Which of 9 films with (11-20) faces attains an ionisation energy of 5.308 eV, within a tolerance of 0.060 eV? Candidates are calculated in turn, at the HSE06@PBE level in GPAW 26.7.0. The crystal structures had previously been relaxed with PBE. Previous calculations provide the band gap for all of the candidates. These values are given below.

| candidate | crystal structure | film | band gap (eV) |
|---|---|---|---|
| AlInP2(11-20) | R3m | 4.1 Å | 2.81 |
| CdMoSnO6(11-20) | P312 | 5.3 Å | 4.14 |
| GaBPN(11-20) | R3m | 4.8 Å | 1.37 |
| GaBP2(11-20) | P3m1 | 8.8 Å | 1.34 |
| ZnHgS2(11-20) | P3m1 | 8.0 Å | 2.38 |
| Y2Te2O(11-20) | P-6m2 | 8.0 Å | 1.79 |
| CaHCl(11-20) | P6_3/mmc | 3.8 Å | 4.61 |
| Al2TeC(11-20) | R3m | 7.3 Å | 1.58 |
| Zn2CdHgS4(11-20) | P3m1 | 4.0 Å | 3.16 |

For films with (11-20) faces, previous results indicate that the ionisation energy tends to be higher when the band gap is larger. This tendency informs which candidate is tried.

The calculation for GaBPN(11-20), the first candidate, yields 5.825 eV.

The value lies above the target, and GaBP2(11-20), whose band gap of 1.34 eV is smaller, is tried next. The result is 5.341 eV.

The target of 5.308 eV is matched to within the tolerance, and the search among the crystals stops here.